This search uses rev-vdW-DF2 in CP2K to calculate the maximum zone-centre phonon frequency without LO shift of 13 crystals that contain tin, one at a time, until one comes to 801.5 cm⁻¹ within 10.0 cm⁻¹.

Each candidate's mean nearest-neighbour distance is available from earlier work, summarised here:

```
candidate               mean nearest-neighbour distance (Å)
Cs2BaSnBr2Cl4 (I4/mmm)                                3.125
Pt2SnS6 (P-31m)                                       2.433
TiNiSn (half-Heusler)                                 2.579
SnSiO4 (Cmmm)                                         1.848
WSnTe4 (P2/m)                                         2.795
HfSnS4 (P-3m1)                                        2.582
SiSn (wurtzite)                                       2.631
TaSnSe4 (P2/m)                                        2.639
GeSnSe2S2 (P2/m)                                      2.566
TaPtSnS6 (P3m1)                                       2.494
GeSn4C3 (Amm2)                                        2.293
Sn5Te4Se (I4/mmm)                                     3.149
GeSnS2 (R3m)                                          2.714
```

Earlier results for crystals that contain tin show that those with a larger mean nearest-neighbour distance mostly have a lower maximum zone-centre phonon frequency without LO shift, which helps guide the choice. The search opens with GeSn4C3, and the result is 524.4 cm⁻¹. Since the value falls short, we turn to SnSiO4, with a smaller mean nearest-neighbour distance of 1.848 Å. The result is 797.9 cm⁻¹. This crystal fits the target, and the search ends here.